### Identification of a crystal with a given change in volume per atom from among point defects in crystals that contain phosphorus

From 16 point defects in crystals that contain phosphorus, a crystal is to be identified whose change in volume per atom is 2.3 %, within 0.2 %. The change in volume per atom is obtained one candidate at a time from LDA calculations in CP2K.

Earlier calculations provide the distance to the site's neighbours for every candidate, as shown below.

```json
[
  {"candidate": "ZnSiP2", "crystal structure": "I-42d", "defect": "10% Sn", "mean distance to neighbours (Å)": 2.451},
  {"candidate": "AlGaIn2P4", "crystal structure": "P-4m2", "defect": "12.5% Sn", "mean distance to neighbours (Å)": 2.526},
  {"candidate": "Ca2SnP2Cl2", "crystal structure": "Pm", "defect": "12.5% Si", "mean distance to neighbours (Å)": 2.409},
  {"candidate": "CdSnP2", "crystal structure": "I-42d", "defect": "Ga-doped, cell of 32 atoms", "mean distance to neighbours (Å)": 2.379},
  {"candidate": "AlGa5As2P4", "crystal structure": "P3m1", "defect": "Zn-doped, cell of 36 atoms", "mean distance to neighbours (Å)": 2.356},
  {"candidate": "MgGeP2", "crystal structure": "I-42d", "defect": "Al-doped, cell of 32 atoms", "mean distance to neighbours (Å)": 2.333},
  {"candidate": "ZnAlPS", "crystal structure": "R3m", "defect": "B-doped, cell of 64 atoms", "mean distance to neighbours (Å)": 2.008},
  {"candidate": "AlBPN", "crystal structure": "P-6m2", "defect": "12.5% Ti, +1.5% biaxial strain in the (0001) plane", "mean distance to neighbours (Å)": 1.893},
  {"candidate": "MgCuPI", "crystal structure": "Pmm2", "defect": "12.5% Te", "mean distance to neighbours (Å)": 2.663},
  {"candidate": "Ga7As2P5", "crystal structure": "R3m", "defect": "Si-doped, cell of 42 atoms", "mean distance to neighbours (Å)": 2.355},
  {"candidate": "GaIn3P4", "crystal structure": "P-43m", "defect": "Pb-doped, cell of 32 atoms", "mean distance to neighbours (Å)": 2.642},
  {"candidate": "Ti2Pb2P3F3", "crystal structure": "Pmmm", "defect": "Si-doped, cell of 30 atoms", "mean distance to neighbours (Å)": 2.612},
  {"candidate": "AlGaPN", "crystal structure": "P3m1", "defect": "Sn-doped, +2% biaxial strain in the (0001) plane, cell of 36 atoms", "mean distance to neighbours (Å)": 2.099},
  {"candidate": "Al2AsP", "crystal structure": "P3m1", "defect": "Se-doped, cell of 32 atoms", "mean distance to neighbours (Å)": 2.515},
  {"candidate": "Al2BAsP2", "crystal structure": "I-4m2", "defect": "Ge-doped, cell of 30 atoms", "mean distance to neighbours (Å)": 2.465},
  {"candidate": "ZnSiAsP", "crystal structure": "Cc", "defect": "Al-doped, cell of 32 atoms", "mean distance to neighbours (Å)": 2.366}
]
```

The choice is guided by earlier results for point defects in crystals that contain phosphorus: where the distance to the site's neighbours is larger, the change in volume per atom is mostly larger as well.

The first crystal calculated is AlGaIn2P4 with 12.5% Sn, with a result of 0.5 %. The value is too low. Taking MgCuPI with 12.5% Te next, whose distance to the site's neighbours is 2.663 Å and thus larger, gives 2.2 %. This lies within the tolerance, and the crystal is accordingly the one sought.